The task is to find the isotropic strain at which BeSe (zinc blende) has a pressure of -9.35 GPa, to within 0.20 GPa. The calculations use r2SCAN in the unnamed plane-wave code. Keep in mind that runs are possible only at -4.88, -1.99, -1.56, -0.91, +0.61, +4.89 and +5.35 %.

We start at -0.91 % and obtain 2.30 GPa. The current value is too high, and since compressing the lattice raises the pressure, we choose +4.89 % for the next run. It yields -8.65 GPa.

The linear estimate from the two latest results is about +5.26 %. The closest setting to that is +5.35 %, which gives -9.21 GPa. This is close enough to -9.35 GPa, so the search is complete after three runs.

The table below lists every run described above, in the order in which it was made.

| strain (%) | pressure (GPa) |
|---|---|
| -0.91 | 2.30 |
| 4.89 | -8.65 |
| 5.35 | -9.21 |